Goal: a volume per atom of 18.31 Å³ (tolerance 0.01 Å³) for SrPt5 (P6/mmm), by adjusting the share of Pt replaced by Pd. Method: PBEsol in VASP. Only the settings 0, 20, 60, 80 and 100 % are open to me for calculations.

At 80 %, the first result was 18.08 Å³. The value is below the target. To find the direction, I tried 100 %, which gave 18.07 Å³. The direction was wrong, so the next run was at 60 %. It gave 18.09 Å³. The direction was right, the step too small. At 0 % I obtained 18.31 Å³. The result lies within the tolerance of the target, so no further runs are needed.